On the biaxial strain in the (001) plane required for a given minimum direct gap of Ge2N2O (Cmc2_1)

This section seeks the biaxial strain in the (001) plane that brings the minimum direct gap of Ge2N2O (Cmc2_1) to 2.108 eV within 0.030 eV, using a series of PBE calculations in GPAW 26.7.0. The set of settings at which calculations were possible is limited to 0, +1, +2 and +3 %.

The first calculation, at 0 %, gives 2.659 eV. A value that is too high at an extreme setting leaves only one direction open. Accordingly, +1 % was examined next, and it gave 2.489 eV. On a linear estimate from the last two points, the target should be reached at roughly +3.2 %. At +3 %, the nearest setting available, the calculation gives 2.102 eV. Since this agrees with the target of 2.108 eV to within the tolerance, the search concludes after three runs.

A summary of all runs, in the sequence in which they were made, is provided below.

```
strain (%)  minimum direct gap (eV)
0                             2.659
1                             2.489
3                             2.102
```